## Finding the pressure that gave Zn5SeS4 (R3m) a set mean nearest-neighbour distance

Goal: a mean nearest-neighbour distance of 2.2865 Å (within 0.0030 Å) for Zn5SeS4 (R3m), to be reached by adjusting the pressure. All runs used Stillinger-Weber in LAMMPS. Runs were possible only at 0, 3, 6 and 12 GPa.

Run 1 was made at 0 GPa and gave 2.3521 Å. The value so far was too high. Since pressure usually brings the atoms closer together, the next run used 3 GPa, on the side this pointed to, and gave 2.3291 Å. The last two results, joined by a straight line, put the target near 8.6 GPa. The next run was at 6 GPa, the closest available, and gave 2.3124 Å. From a straight line through the last two points, the target lay at about 10.7 GPa. At 12 GPa, the nearest available setting, the result was 2.2870 Å. This result was close enough to the target of 2.2865 Å, within the tolerance, and the search was finished.